The question considered is which biaxial strain in the (010) plane brings the strain normal to the plane of CaZn3O4 (Amm2) to -2.17 %, with a tolerance of 0.20 %. It is answered by r2SCAN calculations in VASP 6.6.1. Results exist for the settings -2, -1, +1 and +2 % only. Intermediate settings were not computed.

At -2 %, the initial calculation yields 2.25 %. As a crystal that is stretched in a plane usually gets thinner across it, and the value obtained so far was too high, the search continued with +1 %. The result was -1.12 %. A linear estimate from the last two results places the target near +1.9 %. The closest setting, +2 %, gives -2.22 %. As the result falls within the tolerance, the search is complete.

The table below summarises the runs described above, listed in the sequence in which they were made.

| strain (%) | normal strain (%) |
|---|---|
| -2 | 2.25 |
| 1 | -1.12 |
| 2 | -2.22 |